# Search over thickness of a hydrogen-capped film with (11-20) faces for the wanted ionisation energy of SiGe3 (R3m)

For SiGe3 (R3m), we are looking for the thickness of a hydrogen-capped film with (11-20) faces that gives an ionisation energy of 4.53 eV within 0.03 eV. Each run is an r2SCAN calculation in VASP 6.6.1. For now, the set of settings we can run is limited to 4, 6, 7.9 and 9.9 Å.

We started at 6 Å and got 4.77 eV. Too high so far. To see which way the value moves, we ran a second point at 7.9 Å and got 4.62 eV. We are heading the right way and need to go further, so the next run is at 9.9 Å. It comes out at 4.54 eV. That is within the tolerance, so the search ends here after three runs.